### A crystal with the target minimum direct gap among crystals of space group P2_1/m

I want to find which of 14 crystals of space group P2_1/m has a minimum direct gap of 0.880 eV, within 0.100 eV. I calculate the minimum direct gap one candidate at a time with PBEsol in VASP. I list the mean nearest-neighbour distance of each candidate here, as known from earlier calculations.

| candidate | mean nearest-neighbour distance (Å) |
|---|---|
| BaSO3 | 1.7848 |
| Na2SiSnCO7 | 1.6556 |
| K2SiSnCO7 | 1.7043 |
| Si2CN4 | 1.5775 |
| Rb2AgSbO4 | 2.1522 |
| LaYO3 | 2.2732 |
| YInN2 | 2.3261 |
| Li2SiSnCO7 | 1.6056 |
| Si2SnN4 | 1.7721 |
| CsPH2O4 | 1.4701 |
| Ag3SnP7 | 2.3030 |
| K2HBrO | 2.0380 |
| Sc3InN4 | 2.2264 |
| CaTeO3 | 2.0241 |

In earlier results for crystals of space group P2_1/m, the mean nearest-neighbour distance and the minimum direct gap mostly move in opposite directions, with a larger mean nearest-neighbour distance usually meaning a smaller minimum direct gap. This guides my choice. For Na2SiSnCO7, the first candidate, I get 3.235 eV. The result is too high. Next is Sc3InN4, whose mean nearest-neighbour distance is larger at 2.2264 Å, and it gives 0.851 eV. That matches the target of 0.880 eV, so the search ends here after two runs.